### Which pressure gives Cu (fcc) the wanted volume per atom

Here is how I found the pressure at which Cu (fcc) has a volume per atom of 10.456 Å³, to within 0.040 Å³. All runs were done with r2SCAN+D3(BJ) in GPAW. I should add that I can only run the calculations at 0, 4, 8 and 16 GPa and at nothing in between.

The first run, at 4 GPa, gave 11.059 Å³.

The value so far was too high, and since pressure lowers the volume per atom, the next setting had to lie on the side that corrects this. I chose 8 GPa, which gave 10.844 Å³.

On a straight line through the previous two points the target falls at about 15.2 GPa. Taking the nearest setting, 16 GPa, gave 10.478 Å³.

Since this lies within the tolerance, the search was complete after three runs.